### A survey of crystals that contain copper for a chosen maximum zone-centre phonon frequency without LO shift

To find which of 9 crystals that contain copper reaches a maximum zone-centre phonon frequency without LO shift of 184.1 cm⁻¹ within 20.0 cm⁻¹, the candidates are calculated one after another with the unnamed plane-wave code at the PBE level. Listed below is the known mean atomic mass of each candidate crystal.

```json
[
  {"candidate": "Cu3Pt2", "structure": "P6_3/mmc", "mean atomic mass (u)": 116},
  {"candidate": "CuBiBr4", "structure": "Cmmm", "mean atomic mass (u)": 99},
  {"candidate": "Ti2AlCuO6", "structure": "R3", "mean atomic mass (u)": 28},
  {"candidate": "Zn2NiCu", "structure": "Pmmm", "mean atomic mass (u)": 63},
  {"candidate": "InCuF4", "structure": "Cmmm", "mean atomic mass (u)": 42},
  {"candidate": "Cs2AlCuBr6", "structure": "Fm-3m", "mean atomic mass (u)": 84},
  {"candidate": "CaCuGeSe3", "structure": "P-6", "mean atomic mass (u)": 69},
  {"candidate": "ScInCu2O4", "structure": "P-3m1", "mean atomic mass (u)": 44},
  {"candidate": "YCuO2", "structure": "P6_3/mmc", "mean atomic mass (u)": 46}
]
```

Earlier results for crystals that contain copper show that those with a higher mean atomic mass mostly have a lower maximum zone-centre phonon frequency without LO shift, and this trend guided the choice of candidates. InCuF4 is taken as the first candidate and yields 366.9 cm⁻¹. Because the last value is too high, Zn2NiCu is chosen next for its higher mean atomic mass of 63 u, yielding 229.2 cm⁻¹. Drawing a straight line through the two most recent results places the target at a mean atomic mass of roughly 70 u, which leads to CaCuGeSe3 (69 u) and a result of 251.7 cm⁻¹. Against expectation, CaCuGeSe3 takes the search further from the target, showing that the mean atomic mass does not account for everything. Because the last value is too high, CuBiBr4 is chosen next for its higher mean atomic mass of 99 u, yielding 170.2 cm⁻¹. As this result meets the target within the tolerance, this crystal is the one being looked for, and the search was complete after four runs.